### Selection of a crystal with a given effective hole mass from crystals of space group R3m

Objective: identify which of 11 crystals of space group R3m has an effective hole mass of 0.89 mₑ, within 0.03 mₑ. The effective hole mass is calculated for one candidate at a time with PBEsol in VASP. For each candidate, the band gap from earlier calculations is as follows.

| candidate | band gap (eV) |
|---|---|
| Al5Sb3As2 | 0.4 |
| Al4SbAs3 | 0.6 |
| HfSnPb2O6 | 3.0 |
| Al2Ga3P5 | 1.4 |
| Si7Ge | 0.4 |
| MgPbTeSe | 0.4 |
| Al2Ga3N5 | 2.3 |
| NaBiTe2 | 0.9 |
| Sc2CS | 0.7 |
| Mg3Zn2Se2S3 | 2.0 |
| MgZn4Se4S | 1.4 |

In earlier results for crystals of space group R3m, crystals with a larger band gap mostly also had a larger effective hole mass, and this is used to direct the search.

1. The search begins with Al5Sb3As2, which gives 0.19 mₑ.
2. Since the value falls short of the target, the search moves to a larger band gap. Al2Ga3N5, at 2.3 eV, gives 0.54 mₑ.
3. The value is too low. HfSnPb2O6, with its larger band gap of 3.0 eV, is calculated next and yields 0.88 mₑ.

This is the crystal that was looked for. No further candidates are examined.